Task: among 15 crystals of space group F-43m, locate one whose formation energy lies within 0.0800 eV/atom of -3.0847 eV/atom. Each candidate gets its own r2SCAN calculation in VASP. Earlier calculations give the mean nearest-neighbour distance for each candidate, listed in the table below.

\begin{tabular}{lr}
\hline
candidate & mean nearest-neighbour distance (Å) \\
\hline
In5CuSe8 & 2.596 \\
MgSc4ZnSe8 & 2.566 \\
Fe2PtSn & 2.693 \\
Li2HgBi & 3.094 \\
CaY4CdSe8 & 2.773 \\
InAuPdBi & 3.032 \\
In5AgSe8 & 2.651 \\
TaNbW2 & 2.794 \\
CsAgMoS4 & 2.545 \\
BaNaTiNbO6 & 2.145 \\
Li2InAg & 2.835 \\
HfMnIrGe & 2.665 \\
ZrMnIrGe & 2.683 \\
Li2AuGe & 2.673 \\
TiMnIrGe & 2.587 \\
\hline
\end{tabular}

For crystals of space group F-43m, earlier results link a larger mean nearest-neighbour distance to a higher formation energy in most cases. That guides which candidate comes next.

First candidate: CsAgMoS4. Its formation energy comes out at -0.6261 eV/atom. Too high. We pick BaNaTiNbO6 with a smaller mean nearest-neighbour distance of 2.145 Å and obtain -3.1031 eV/atom. The result meets the target of -3.0847 eV/atom, so this crystal is the answer.